The question considered is which of 10 crystals that contain phosphorus reaches a minimum direct gap of 1.922 eV, with a tolerance of 0.060 eV. The minimum direct gap is computed candidate by candidate, with PBEsol+D3(BJ) in GPAW 26.7.0.

The volume per atom of each candidate is known from earlier calculations and is listed below.

| candidate | volume per atom (Å³) |
|---|---|
| Mg2PI (R3m) | 28.1 |
| Ga4SbAsP2 (Amm2) | 22.4 |
| Mg2PCl (R3m) | 23.6 |
| GaAlP2 (R3m) | 20.1 |
| CsBa2PI2 (P-6m2) | 40.4 |
| AlGa2As2P (I-4m2) | 21.6 |
| Mg2PBr (R3m) | 25.7 |
| GaInP2 (P3m1) | 22.3 |
| GaP (wurtzite) | 20.1 |
| Al2GaAsP2 (I-4m2) | 20.8 |

The choice of candidate is guided by earlier results for crystals that contain phosphorus: where the volume per atom is larger, the minimum direct gap is mostly smaller.

The search starts with Mg2PBr, which gives 0.375 eV.

Since the result is below target, GaAlP2 is chosen for its smaller volume per atom of 20.1 Å³. It gives 1.904 eV.

This crystal is the one that was sought, and the search ends here.